**Finding the strain along [100] under uniaxial stress at which TaWMoP3 (Amm2) attains a chosen density**

The aim here is to find at which strain along [100] under uniaxial stress the density of TaWMoP3 (Amm2) comes to 10.07 g/cm³, within 0.01 g/cm³. I answer this with PBE calculations in SIESTA. Calculations can be carried out only at the following settings: -1.2, 0, +1.2 and +2.4 %.

The initial calculation at 0 % resulted in 10.14 g/cm³.

The value obtained so far was too high. Since stretching a crystal usually lowers its density, I chose +2.4 % as the next setting, which gave 10.07 g/cm³.

The result agrees with the target within the tolerance, and the search was complete after two runs.